### Search for a target substitution energy among point defects in crystals that contain phosphorus

The question is which of 11 point defects in crystals that contain phosphorus has a substitution energy of −1.9 eV, within 0.1 eV. The substitution energy is calculated for one candidate at a time with r2SCAN in VASP. The table below lists the change in volume per atom of each candidate, as obtained in earlier calculations.

```
candidate	crystal structure	defect	change in volume (%)
ZrNiP2	P4/nmm	Sb-doped, cell of 32 atoms	2.32
Ga2InP3	P3m1	Zn-doped, cell of 24 atoms	-0.38
Al6P5N	P31m	O-doped, cell of 36 atoms	-2.12
SrCuP	P6_3/mmc	Si-doped, cell of 24 atoms	1.15
Na4HgP2	R-3m	As-doped, cell of 28 atoms	1.00
Nb2PC	P6_3/mmc	Sc-doped, cell of 32 atoms	0.44
SnSbPS6	R3	Pb-doped, cell of 36 atoms	0.46
CdGeP2	I-42d	Te-doped, cell of 32 atoms	2.83
InBP2	R3m	Te-doped, cell of 28 atoms	2.54
In4AsP3	R3m	Cd-doped, cell of 32 atoms	-0.15
In4PN3	P-43m	Ge-doped, cell of 32 atoms	0.95
```

In earlier results for point defects in crystals that contain phosphorus, the substitution energies and changes in volume per atom mostly rise together: a larger change in volume per atom goes with a higher substitution energy. The search draws on this. Beginning with Pb-doped SnSbPS6, the calculation yields a substitution energy of −0.4 eV. The result lies above the target. Moving to a smaller change in volume per atom, the next candidate is Zn-doped Ga2InP3 (−0.38 %), which gives 0.9 eV. The value for Zn-doped Ga2InP3 lies further from the target than before, although the rule of thumb suggested otherwise. Factors other than the change in volume per atom therefore play a role. The search is continued. As the value is too high, a candidate with a smaller change in volume per atom is selected, namely O-doped Al6P5N, with −2.12 %. Its result is −2.0 eV. This crystal is therefore the one sought, and the search ends here.